## Strain along [010] under uniaxial stress and the volume per atom of LiNbO3 (P2_1/c): locating a target value

The task is to find the strain along [010] under uniaxial stress at which LiNbO3 (P2_1/c) has a volume per atom of 11.971 Å³. A deviation of 0.006 Å³ is allowed. Each run is a calculation with PET-MAD-S 1.6, done in UPET. A calculation is possible at -3, -1.5, 0, +1.5 and +3 %, but at no other setting.

Start with 0 %. The calculation returns 11.952 Å³. The value so far is too low. We know that stretching a crystal usually gives it more volume. So the next setting is +3 %, on the side this points to. It gives 12.001 Å³. Fit a straight line to the last two points. The target falls at about +1.2 %. So the next run is at +1.5 %. It gives 11.972 Å³. This is within the tolerance, so the search ends.